Which of 10 crystals of four elements has a longitudinal speed of sound of 6.37 km/s, within 0.10 km/s? We calculate the longitudinal speed of sound one candidate at a time with MACE-MPA-0 in MACE.

Earlier calculations give the volume per atom of each candidate:

| candidate | structure | volume per atom (Å³) |
|---|---|---|
| Y2PTe2O | P-3m1 | 21.652 |
| Na4SiGeO6 | Cm | 13.916 |
| Ba2ZrTiO6 | Fm-3m | 14.216 |
| TiCo6SiGe5 | P6mm | 12.939 |
| InCuSO | Pmm2 | 17.774 |
| Li4MgPbO4 | C2/m | 12.146 |
| NiCuPtMo9 | P4mm | 14.922 |
| ScAlGa2O6 | P1 | 11.173 |
| Ba2HfNbO6 | R-3m | 14.643 |
| Zn3Cd2Se4S | R3m | 25.475 |

Earlier results for crystals of four elements show that those with a larger volume per atom mostly have a lower longitudinal speed of sound. This guides the choice of candidates.

The calculation for ScAlGa2O6, the first candidate, yields a longitudinal speed of sound of 6.95 km/s.

Since the value is above the target, we turn to Na4SiGeO6, with a larger volume per atom of 13.916 Å³. It returns 5.89 km/s.

The straight line through the last two results reaches the target at a volume per atom of about 12.674 Å³. Next is TiCo6SiGe5, whose volume per atom of 12.939 Å³ is nearest, and the result is 6.32 km/s.

This is within the tolerance, so this crystal is the one sought.